Calculations with SevenNet-l3i5+D3(BJ) in SevenNet are used to find the strain along [11-20] under uniaxial stress at which Ga4TeSe2S (P3m1) has a uniaxial stress of 0.519 GPa, to within 0.050 GPa. No settings other than -1, -0.5, +0.5 and +1 % were considered in the runs.

The first calculation, at -0.5 %, results in -0.245 GPa. It is known that more stretching needs more tensile stress. As the current value is too low, +0.5 % is run next and gives 0.247 GPa. From the last two runs, a straight line suggests about +1.05 %. The closest setting available is +1 %, which yields 0.486 GPa. This is within the tolerance, and the search is ended.